We search 11 crystals of four elements for a bulk modulus of 52.8 GPa, within 7.0 GPa, and calculate the bulk modulus for one candidate at a time with PBEsol in VASP 6.6.1.

Each candidate's mean nearest-neighbour distance is known from earlier calculations. The values are as follows.

| candidate | structure | mean nearest-neighbour distance (Å) |
|---|---|---|
| Ga2CdSiAs4 | I-42m | 2.42 |
| AlGa4As4P | I-4m2 | 2.43 |
| In2BAsP2 | P3m1 | 2.29 |
| AlGaAu2O4 | R-3m | 1.99 |
| AlInB2N4 | R3m | 1.68 |
| MgZn2CdO4 | I-42m | 2.00 |
| RbKGeF6 | P3m1 | 2.06 |
| ZrHf2CN2 | I4mm | 2.26 |
| CoNi3Pt2Si6 | P4mm | 2.33 |
| ZnCdHgTe3 | P3m1 | 2.72 |
| AlGa2SbAs2 | Imm2 | 2.50 |

The choice follows a trend from earlier results. In crystals of four elements, the bulk modulus is mostly lower when the mean nearest-neighbour distance is larger.

The search opens with MgZn2CdO4, which gives 127.5 GPa. With the result above the target, we turn to a larger mean nearest-neighbour distance. The candidate In2BAsP2 has a mean nearest-neighbour distance of 2.29 Å and gives 72.2 GPa. Drawing a straight line through the last two points, we find the target at a mean nearest-neighbour distance of roughly 2.39 Å. We choose Ga2CdSiAs4, whose mean nearest-neighbour distance of 2.42 Å lies closest, and obtain 68.0 GPa. To bring the result down, we look for a crystal with a larger mean nearest-neighbour distance. AlGa2SbAs2, at 2.50 Å, gives 62.8 GPa. A straight line through the last two results places the target at a mean nearest-neighbour distance of about 2.65 Å. Of the remaining candidates, ZnCdHgTe3 comes closest (2.72 Å), and it gives 43.7 GPa. For the target of 52.8 GPa, the rule and the results so far narrow the mean nearest-neighbour distance to the range between 2.50 Å and 2.72 Å. None of the remaining candidates lies in that range, so the search finds no crystal. ZnCdHgTe3's value of 43.7 GPa is the closest I obtain.